The goal is a density of 5.206 g/cm³ for Ga4InSb4P (R3m), within 0.010 g/cm³. We look for the biaxial strain in the (10-10) plane that gives it. The runs use PBEsol in VASP 6.6.1. The catch is that runs exist for 0, +1, +2 and +3 % and for nothing in between.

At +2 %, the first run gives 5.273 g/cm³.
The value came out too high. What we know is that stretching a crystal usually lowers its density. So +3 % is the sensible next step. It gives 5.208 g/cm³.
That result falls inside the tolerance. The search ends here, with two runs in total.